Target: a maximum zone-centre phonon frequency without LO shift of 341.31 cm⁻¹ for GaS (single layer), within 1.00 cm⁻¹. Setting varied: biaxial strain in its plane. Method: PBE in CP2K 2026.2. Values are available at 0, +1.2, +2.4 and +3.6 %. Other settings have no entries.

First run: at 0 %, 348.30 cm⁻¹.

The first result, from an end setting, was too high. Settings on one side are all that is left. We try +1.2 % next. The result is 340.74 cm⁻¹.

This is close enough to 341.31 cm⁻¹. The search is complete.

The runs can be interpolated. This puts exactly 341.31 cm⁻¹ at about +1.11 %.